Among point defects in crystals that contain sulfur: a crystal with a specified change in volume per atom

One candidate at a time, the change in volume per atom of 13 point defects in crystals that contain sulfur is calculated with MACE-MPA-0+D3(BJ) in MACE 0.3.16 until one comes to -5.1 % within 0.2 %. The distance to the site's neighbours of each candidate, from earlier calculations, is listed below.

| candidate | crystal structure | defect | mean distance to neighbours (Å) |
|---|---|---|---|
| Hg5Te2Se2S | Cm | Ga-doped, cell of 30 atoms | 2.5309 |
| LiPt2S3 | R-3m | 25% Co | 2.1867 |
| WMoTe2S2 | P3m1 | P-doped, cell of 24 atoms | 2.4243 |
| Al8Se7S | Pm | Sb-doped, cell of 32 atoms | 2.6116 |
| CuSbS2 | Pnma | Se-doped, cell of 32 atoms | 2.4919 |
| Sn4SeS7 | Pm | As-doped, cell of 24 atoms | 2.6882 |
| ZrSn2S6 | P-3m1 | Ti-doped, cell of 36 atoms | 2.4609 |
| Mo4Se7S | P3m1 | P-doped, cell of 36 atoms | 2.4000 |
| Bi2S2O | P4/nmm | 25% P | 2.5204 |
| Bi2Sb2Te5S | Cm | Ge-doped, cell of 30 atoms | 3.0697 |
| GeSnS4 | I4_1/a | Sb-doped, cell of 60 atoms | 2.4181 |
| Sb2Te2S | P1 | Ge-doped, cell of 30 atoms | 2.4811 |
| ZnPbSeS | P3m1 | 25% Al | 2.3757 |

In point defects in crystals that contain sulfur, as earlier results show, a larger change in volume per atom mostly accompanies a larger distance to the site's neighbours. The search uses this as a guide. The first candidate is P-doped WMoTe2S2, with a change in volume per atom of -2.2 %. Too high, so the search moves to a smaller distance to the site's neighbours and takes ZnPbSeS with 25% Al, with 2.3757 Å. The result is -5.1 %. The search ends with this crystal, which meets the target after two runs.